We look for the biaxial strain in the (100) plane that gives NbAs (I4_1md) a strain normal to the plane of -1.13 %, to within 0.20 %, using r2SCAN in VASP 6.6.1. The setup allows runs at -2.4, -1.2, +1.2 and +2.4 % and at no other settings.

At -1.2 % the calculation returns 1.09 %.

The value so far is too high. Since a crystal that is stretched in a plane usually gets thinner across it, the next run moves to +1.2 %, which gives -1.10 %. The value is close enough to -1.13 %, so the search closes after two runs.